Here is our question. Which of 14 films with (11-20) faces has an ionisation energy of 6.38 eV, within 0.07 eV? We calculate the ionisation energy for one candidate at a time, using LDA in the unnamed code.

Earlier calculations give the band gap of each candidate. The table below lists these values.

\begin{tabular}{lrrr}
\hline
candidate & crystal structure & film & band gap (eV) \\
\hline
Ga2SbP(11-20) & – & 8 Å, P at the surface & 1.181 \\
SiGe2C(11-20) & R3m & 3.5 Å & 0.712 \\
MgSnTeS(11-20) & R3m & 18.3 Å & 0.450 \\
ScInCdO4(11-20) & R3m & 3.4 Å & 2.038 \\
GaInSbAs(11-20) & R3m & 8.5 Å & 0.736 \\
BN(11-20) & wurtzite & 3.8 Å & 2.042 \\
Ga2SbAs(11-20) & – & 8 Å, As at the surface & 1.139 \\
SiGe(11-20) & P3m1 & 8.0 Å, H-capped & 1.078 \\
Si3GeSnC3(11-20) & P3m1 & 6.7 Å & 0.376 \\
Al2Ga2As3P(11-20) & R3m & 7.9 Å & 1.016 \\
Ga5AsP2N2(11-20) & R3m & 7.2 Å & 0.991 \\
Be2Cd2HgTe5(11-20) & R3m & 8.6 Å & 1.435 \\
AlGaBiAs(11-20) & R3m & 10.5 Å & 0.279 \\
GaSb(11-20) & wurtzite & 12.8 Å & 0.640 \\
\hline
\end{tabular}

Here is a useful pattern from earlier results. Among films with (11-20) faces, the ionisation energy is mostly higher when the band gap is larger. This guides the search.

First we calculate Ga2SbAs(11-20). The result is 5.24 eV. The result is below what we want. We turn to BN(11-20), which has a larger band gap of 2.042 eV. Its calculation gives 6.42 eV. This crystal is the one we wanted. The search ends after two runs.